Using VASP and r2SCAN, the effective hole mass of 14 crystals that contain nitrogen is calculated one candidate at a time until a value of 0.394 mₑ within 0.040 mₑ is found.

For each candidate, the band gap has been obtained in earlier calculations. The values are as follows.

```
candidate	band gap (eV)
Sc2Al2GaN5 (C2/m)	1.633
YScN2 (P4/mmm)	0.441
ScInN2 (Amm2)	1.194
Sr2SiCN4 (C2/m)	1.787
Sc2AlIn3N6 (Amm2)	1.682
Sc5InN6 (P2/m)	0.917
B2PN (Pmc2_1)	1.221
AlGaIn2N4 (I-4)	1.365
ZrBN2Cl (I-4m2)	2.977
YGaBN3 (P3m1)	1.966
Sc4GaIn3N8 (Pm)	1.523
YAlIn2N4 (C2/m)	1.472
Y2Sc3Al2InN8 (Pmm2)	1.106
YScAl2N4 (C2/m)	1.198
```

For crystals that contain nitrogen, earlier results indicate that the effective hole mass is mostly larger where the band gap is larger. Candidates are chosen accordingly.

1. For YAlIn2N4, the first candidate, an effective hole mass of 0.476 mₑ is obtained.
2. With the result too high, AlGaIn2N4 is calculated next, as its band gap of 1.365 eV is smaller. The value obtained is 0.409 mₑ.

This result is close enough to 0.394 mₑ, and the crystal is taken as the one sought. In total, two runs were made.